The question is at which biaxial strain in the (100) plane the maximum zone-centre phonon frequency without LO shift of PbO2 (Pbcn) reaches 593.27 cm⁻¹, within 0.60 cm⁻¹. I answered it with PBEsol calculations in VASP 6.6.1. Any run would have to use one of -1, 0, +1 and +2 %.

Starting at 0 %, I got 597.82 cm⁻¹. That lies above the target. A second run at +1 % was needed to find the direction. It gives 593.14 cm⁻¹.

This one is within the tolerance. The search is finished. By interpolation between the runs, 593.27 cm⁻¹ falls at about +0.97 %.